Matching a desired band gap within a set of films that contain scandium

To find a crystal among 14 films that contain scandium whose band gap is 3.120 eV, within 0.100 eV, we run PBEsol calculations in VASP for one candidate at a time.

The table below lists the mean nearest-neighbour distance of each candidate, taken from earlier calculations.

| candidate | crystal structure | film | mean nearest-neighbour distance (Å) |
|---|---|---|---|
| Sc2O3(0001) | R-3c | 7.1 Å | 2.02 |
| ScTaO4(001) | P2_1 | 5.1 Å | 1.96 |
| LiScO2(001) | P4_12_12 | 8.2 Å | 1.92 |
| Y2ScInN4(11-20) | R-3m | 8.4 Å | 2.22 |
| ScAlN2(101) | I4_1/amd | 7.7 Å | 1.97 |
| ScAuSn(110) | half-Heusler | 11.3 Å | 2.74 |
| ScBN2(001) | C2/m | 14.6 Å | 1.65 |
| LuScNi2Sb2(11-20) | R3m | 6.5 Å | 2.56 |
| ScInN2(110) | P4/mmm | 6.8 Å | 2.23 |
| ScN(110) | rock salt | 9.5 Å | 2.11 |
| MgSc2Ga2(100) | P4/mbm | 10.8 Å | 2.72 |
| Sc2Sb2Te5Se(010) | Cm | 4.0 Å | 2.71 |
| Sc2InN3(10-10) | P-3m1 | 11.1 Å | 2.12 |
| LuSc2N3(10-10) | P-3m1 | 11.2 Å | 2.12 |

The choice is guided by a trend seen in earlier results for films that contain scandium: a larger mean nearest-neighbour distance mostly comes with a smaller band gap.

The first candidate is LiScO2(001), and its band gap comes out as 3.455 eV. The result is too high. Following the rule of thumb, we pick ScAlN2(101), which has a larger mean nearest-neighbour distance of 1.97 Å, and obtain 1.325 eV. Since the result is too low, we move to ScTaO4(001), whose mean nearest-neighbour distance of 1.96 Å is smaller. Its result is 3.179 eV. It matches the target of 3.120 eV, and the search stops with this crystal.